Which of the crystals of space group Amm2 has the wanted density

Using PBE in CP2K, candidates among 14 crystals of space group Amm2 are calculated one by one until one has a density within 0.400 g/cm³ of 6.084 g/cm³.

Known in advance is the mean atomic mass of every candidate:

```
candidate,mean atomic mass (u)
Ge15C,69
Ni2Pt4Si3,109
WMoO6,47
Ca2GaAg,64
Sc2ZrHf5N2,110
NbW2O8,54
TiGe2SnO6,41
W3MoC4,87
Ba3Ti2SnO9,51
Ca3Ti2SnO9,32
Ca2InAg,76
ZnCdSn2O4,60
ZrHfTiCN2,60
CaSn2PbO6,58
```

Among crystals of space group Amm2, a higher mean atomic mass has mostly gone with a higher density in earlier results, so the search uses this as a guide.

1. First comes TiGe2SnO6. Its density is 4.984 g/cm³.
2. To bring the value up, WMoO6 is taken next, since its mean atomic mass is higher (47 u). The result is 5.411 g/cm³.
3. Too low. Next is Ba3Ti2SnO9, chosen for its higher mean atomic mass of 51 u, and it gives 6.125 g/cm³.

The search therefore ends here, after three runs, with the crystal that reaches 6.084 g/cm³.